Finding the strain along [0001] under uniaxial stress that gives CdAs2O6 (P-31m) the wanted isotopically pure lattice thermal conductivity at 300 K

What we want is the strain along [0001] under uniaxial stress at which CdAs2O6 (P-31m) has an isotopically pure lattice thermal conductivity at 300 K of 9.3 W/(m K), give or take 0.1 W/(m K). To find it, we run PET-OMAD-S calculations in UPET. Here the choice is fixed in advance: a run is possible at 0, +0.75, +1.5 and +2.25 % and at no other setting.

Our first run is at +1.5 %, and it returns 8.8 W/(m K).

This falls short of the target. One result alone doesn't tell us which way to go, so a second run at +2.25 % follows and gives 8.3 W/(m K).

A straight line through the last two runs hits the target at about +0.75 %. The nearest available setting is +0.75 %, and there we get 9.3 W/(m K).

Close enough to 9.3 W/(m K), and the search ends after three runs.